### How to pick, from cadmium-doped crystals, a crystal with a given substitution energy

Here we search among 16 cadmium-doped crystals for a crystal with a substitution energy of 0.884 eV, give or take 0.200 eV. Each candidate is calculated separately with PET-OMat-S+D3(BJ) in UPET 0.3.1.

Earlier calculations have already provided the distance to the site's neighbours for every candidate, as shown in the table below.

```
candidate    crystal structure                                                                defect  mean distance to neighbours (Å)
MgZnGeSnO6                  R3                                            Cd-doped, cell of 40 atoms                             2.28
Ga3InSe3S                 P3m1    Cd-doped, +2% biaxial strain in the (0001) plane, cell of 32 atoms                             2.62
LaGaO3                    R-3c                                            Cd-doped, cell of 30 atoms                             2.20
Ga2In2TeSe3               P3m1                                            Cd-doped, cell of 32 atoms                             2.69
InSe                       R3m                                            Cd-doped, cell of 28 atoms                             2.70
InAgO2                    R-3m                                            Cd-doped, cell of 28 atoms                             2.30
InAlN2                    P3m1                                            Cd-doped, cell of 36 atoms                             2.28
BiIO                    P4/nmm                                            Cd-doped, cell of 24 atoms                             2.39
Ga2SeS                   P-6m2                                            Cd-doped, cell of 32 atoms                             2.60
Na3AgO                   Pm-3m                                            Cd-doped, cell of 35 atoms                             3.33
RbLi2H3                  P-3m1                                            Cd-doped, cell of 24 atoms                             2.12
Zn2Hg2SeS3                P3m1                                            Cd-doped, cell of 48 atoms                             2.58
Zn2In2S5                   R3m                                            Cd-doped, cell of 36 atoms                             2.51
MgZnSiGeO6                  R3                                            Cd-doped, cell of 40 atoms                             2.25
InTe                  P6_3/mmc  Cd-doped, −1.2% biaxial strain in the (0001) plane, cell of 32 atoms                             2.81
GaInSbP                     Pm                                            Cd-doped, cell of 32 atoms                             2.69
```

To choose among the candidates, we rely on earlier results for cadmium-doped crystals. In those, a larger distance to the site's neighbours has mostly been accompanied by a lower substitution energy.

We begin with Cd-doped InTe, whose substitution energy comes out as 0.417 eV. This is too low, so we next try a crystal with a smaller distance to the site's neighbours: Cd-doped InSe, whose distance to the site's neighbours is 2.70 Å. It gives 0.435 eV. Since the result is too low, the next candidate should have a smaller distance to the site's neighbours. Cd-doped Ga3InSe3S, at 2.62 Å, gives 0.768 eV. This crystal therefore meets the target of 0.884 eV within the tolerance, and the search stops after three runs.